This search looks for a crystal with a volume per atom of 9.91 Å³, within 0.80 Å³, among 14 crystals of space group P6/mmm. The volume per atom is calculated with PBEsol in VASP, one candidate at a time.

The following table lists the mean atomic mass of the candidates, which is already known.

\begin{tabular}{lr}
\hline
candidate & mean atomic mass (u) \\
\hline
TlPt & 200 \\
BaSn5 & 122 \\
LaGa2 & 93 \\
NbH2 & 32 \\
Ag & 108 \\
SrGe2Se3 & 78 \\
LaRh3B2 & 78 \\
GaIr3Si2 & 117 \\
TlBi2 & 207 \\
ZrNbB4 & 38 \\
YbRu3B2 & 83 \\
TiSi2 & 35 \\
ZrTl2 & 167 \\
LaZn5 & 78 \\
\hline
\end{tabular}

Earlier results cover crystals of space group P6/mmm. They show that a higher mean atomic mass mostly comes with a larger volume per atom. The workflow uses this to pick candidates.

The search begins with TlBi2, which gives a volume per atom of 30.61 Å³. The value is too high. ZrNbB4 is calculated next, because its mean atomic mass of 38 u is lower. The result is 9.55 Å³. Its result matches the target of 9.91 Å³ within the tolerance. This crystal is the one sought.